**Tuning the Fermi velocity of ZrHfCN (P3m1) by strain along [1-100] under uniaxial stress**

The Fermi velocity of ZrHfCN (P3m1) is to be brought to 5.192 ×10⁵ m/s, within 0.009 ×10⁵ m/s, by choosing the strain along [1-100] under uniaxial stress. The calculations use CP2K with optB88-vdW. Calculations can be done at -2.4, -1.2, 0, +1.2 and +2.4 % and at no other setting.

The first value, obtained at +1.2 %, is 5.110 ×10⁵ m/s. The result falls short of the target, and a single run gives no direction. A second run at -1.2 % yields 5.216 ×10⁵ m/s. The target lies between the results at -1.2 % and +1.2 %, so the next run is at 0 %, between them. It gives 5.171 ×10⁵ m/s. No available setting meets the target. The target of 5.192 ×10⁵ m/s falls between the results of the neighbours -1.2 % and 0 %, neither of which is close enough, and the nearer one is 0 % at 5.171 ×10⁵ m/s. Linear interpolation places the target at about -0.6 %.